**Search among films with (110) faces for a specified minimum direct gap**

Calculations with PBEsol in the unnamed code were performed for one candidate at a time, in order to identify among 14 films with (110) faces one whose minimum direct gap is 3.45 eV, within 0.10 eV.

The following table gives the mean nearest-neighbour distance of the candidates, taken from earlier calculations.

```
candidate      crystal structure                    film  mean nearest-neighbour distance (Å)
CaS(110)               rock salt                  10.0 Å                                 2.75
LaSO(110)                   Cmce                   8.0 Å                                 2.19
Pb2SeS(110)                 P4mm                   9.2 Å                                 2.82
In2PN(110)                Pmc2_1                  10.0 Å                                 2.21
Ba4P2O(110)                 Cmce                  13.0 Å                                 2.77
LiCl(110)              rock salt                   8.9 Å                                 2.43
CuBSe2(110)                I-42d                   9.3 Å                                 2.10
Sr2SnO4(110)                Cmce                  10.4 Å                                 2.14
AgGaS2(110)                I-42d                  10.0 Å                                 2.30
ZrTiO4(110)                 C2/m                   7.4 Å                                 1.87
Al7As5P2(110)                  –  14 Å, P at the surface                                 2.41
Mg2Ge(110)          antifluorite                  13.5 Å                                 2.73
CdSiBi2(110)               I-42d                   4.6 Å                                 2.65
Sr2ZnAsP(110)             Cmc2_1                   4.1 Å                                 2.56
```

The selection was guided by earlier results for films with (110) faces, in which a larger mean nearest-neighbour distance is mostly accompanied by a smaller minimum direct gap.

The calculation for LaSO(110), taken first, gave 2.04 eV. As the value fell short of the target, ZrTiO4(110), whose mean nearest-neighbour distance is smaller at 1.87 Å, was calculated next and gave 3.38 eV. With this, the sought crystal was found after two runs in total.